Calculations with PBEsol in the unnamed plane-wave code are run on one candidate at a time to find which of 13 crystals of four elements has a maximum zone-centre phonon frequency without LO shift of 215 cm⁻¹, within 30 cm⁻¹. The known mean atomic masses of the candidates are given in the table that follows.

| candidate | structure | mean atomic mass (u) |
|---|---|---|
| KBaTa2O6 | Fm-3m | 63.4 |
| MgCdPb2Sb4 | I-4 | 129.8 |
| MnNiC2O6 | R-3 | 23.4 |
| Mg3Zn2Hg3Se8 | Cmm2 | 89.8 |
| ScHfTaO6 | P4_2nm | 55.6 |
| Al2GaInO6 | P-6m2 | 33.5 |
| Ti2NbCN2 | P3m1 | 38.1 |
| SrSc2NbO6 | R32 | 36.6 |
| Ta2WCN2 | Amm2 | 97.6 |
| Sc2Ge2Te4Se | Cm | 91.6 |
| Ta2Nb3CN4 | I4/mmm | 70.9 |
| Ga2In2SbAs3 | Pm | 89.5 |
| GaAgPtRu | F-43m | 118.4 |

Earlier results for crystals of four elements show that those with a higher mean atomic mass mostly have a lower maximum zone-centre phonon frequency without LO shift, and this guided the choice of candidates.

The search starts with SrSc2NbO6, whose maximum zone-centre phonon frequency without LO shift comes out at 733 cm⁻¹.

Since the value lies above the target, the search moves to a higher mean atomic mass and takes Ga2In2SbAs3 (89.5 u), which yields 254 cm⁻¹.

From a straight line through the previous two points, the target should correspond to a mean atomic mass of about 93.8 u. The candidate nearest to this is Sc2Ge2Te4Se, with 91.6 u, which gives 229 cm⁻¹.

This crystal is the one that was looked for, and the search stopped here.